At what share of Se replaced by S does the lattice parameter c of GeSe2 (I-42d) reach 9.1659 Å, within 0.0300 Å? Calculations with PBEsol in GPAW 26.7.0 answer this. The choice of setting is limited to 0, 25, 50, 75 and 100 %.

Starting at 50 % gives a value of 9.3404 Å. This is too high. One run does not show which way to go, so a second run is made at 100 %. It gives 9.0379 Å. A linear estimate from the last two runs puts the target near 79 %. The run is made at 75 %, the closest available setting. The result is 9.1784 Å. That is within the allowed distance from 9.1659 Å. The search is complete.